At which pressure does the lattice parameter a of AlP (wurtzite) come to 3.8350 Å, within 0.0050 Å? I tried to answer this with PBEsol calculations in VASP 6.6.1. The settings available to me were limited to 0, 2, 4 and 8 GPa.

The first calculation, at 0 GPa, comes out at 3.8619 Å. So far the value was too high. It is well established that pressure usually shortens the lattice parameters, so the next setting to try was 2 GPa, and it gave 3.8333 Å.

That result lies within the tolerance, so two runs were all it took. Between the runs, an interpolation puts the exact value of 3.8350 Å at roughly 1.88 GPa.